Runs with revPBE in SIESTA 5.4.2 are made on 10 crystals that contain tin, one candidate at a time, to find one with an effective electron mass of 0.696 mₑ to within 0.020 mₑ. From earlier work, the band gap of each candidate is as follows.

| candidate | band gap (eV) |
|---|---|
| TiSnPb2O6 (P4/mmm) | 1.662 |
| Zr2GeSnO8 (I-42m) | 1.941 |
| Al2Ga2SnO8 (C2/m) | 2.214 |
| CdSnSeS (Pmm2) | 0.575 |
| Si3SnO8 (P2/m) | 2.261 |
| Ca2ZrSnO6 (P4/mmm) | 2.032 |
| BaAg2SnS4 (I222) | 0.625 |
| SnSiO4 (F-43m) | 2.252 |
| ZrSnPb2O6 (P4/mmm) | 1.821 |
| Si3SnO8 (R3m) | 2.715 |

For crystals that contain tin, earlier data show a larger effective electron mass mostly accompanying a larger band gap. That trend informs which candidate comes next.

A first run on Al2Ga2SnO8 returns an effective electron mass of 0.309 mₑ. As the result is below the target, the next candidate should have a larger band gap. Si3SnO8 (R3m), at 2.715 eV, comes out at 1.198 mₑ. A straight line through the last two results puts the target at a band gap of about 2.432 eV. Of those left, Si3SnO8 (P2/m) (2.261 eV) is nearest, and it gives 0.385 mₑ. Stopping here. The target was 0.696 mₑ, and the results together with the guiding rule put the band gap between 2.261 eV and 2.715 eV. No candidate still to be tried falls within that window. The nearest we got was Si3SnO8 (P2/m)'s value of 0.385 mₑ.